Selection of a crystal by volume per atom from crystals of space group R3m

The task was to identify which of 13 crystals of space group R3m has a volume per atom of 36.01 Å³ within 0.50 Å³. The volume per atom was computed successively for individual candidates with PBE+D3(BJ) in VASP.

The mean atomic mass of each candidate is already known and is listed below.

\begin{tabular}{lr}
\hline
candidate & mean atomic mass (u) \\
\hline
SnSb2Te2Se2 & 110.77 \\
TaMoS4 & 67.52 \\
AgAuBr2O8 & 49.39 \\
VGaGe2 & 66.48 \\
Mg2PbI6 & 113.02 \\
SbAsTe2S & 96.79 \\
ScSbTe2Se & 100.18 \\
AlCuBrN & 46.11 \\
MgSnP2 & 51.24 \\
WPBr & 98.24 \\
ScAsTe2Se & 90.81 \\
ZnSnTeSe & 97.67 \\
Ta2Se3S & 105.15 \\
\hline
\end{tabular}

The choice of candidates was guided by earlier results for crystals of space group R3m, in which a higher mean atomic mass mostly goes with a larger volume per atom.

The calculation for ScAsTe2Se, taken first, gives 25.55 Å³.

With the value below the target, the search moved to Mg2PbI6, a crystal with a higher mean atomic mass (113.02 u), which gives 36.01 Å³.

As this value matches the target within the tolerance, the search ends with this crystal, after two runs in total.